At which biaxial strain in the (001) plane does the density of Ti2SnO6 (C2) reach 3.034 g/cm³, within 0.006 g/cm³? This is answered here by calculations with PET-MAD-S 1.6 in UPET. For reference, the available settings are 0, +0.5, +1 and +1.5 %, and no others.

Starting at 0 %, the calculation gives 3.088 g/cm³.

It is known that stretching a crystal usually lowers its density. With the current value too high, the next setting to try is +1 %, which yields 3.022 g/cm³.

The target lies between the results at 0 % and +1 %, so the next run is at +0.5 %, between the two. It gives 3.051 g/cm³.

No setting meets the target of 3.034 g/cm³. The neighbouring settings +0.5 % and +1 % give results on either side of it, and both fall outside the tolerance. Of these, +1 % comes closest at 3.022 g/cm³. Interpolating linearly, the target would be reached at about +0.79 %.